For WMoSeS3 (P3m1), the effective hole mass should come to 0.645 mₑ, within 0.008 mₑ, and the task is to find the biaxial strain in the (0001) plane that does this. Calculations are made with r2SCAN+D3(BJ) in VASP. The setup allows runs at -1.2, 0, +1.2 and +2.4 %, with no settings in between or beyond these.

Starting at +1.2 %, the calculation gives 0.683 mₑ. The value is too high, but one point does not show the direction. I try 0 % next, which gives 0.734 mₑ.

Linearly, the last two runs point to about +2.1 %. The run at +2.4 %, as close as the settings allow, gives 0.642 mₑ. This meets the target of 0.645 mₑ within the tolerance, which ends the search.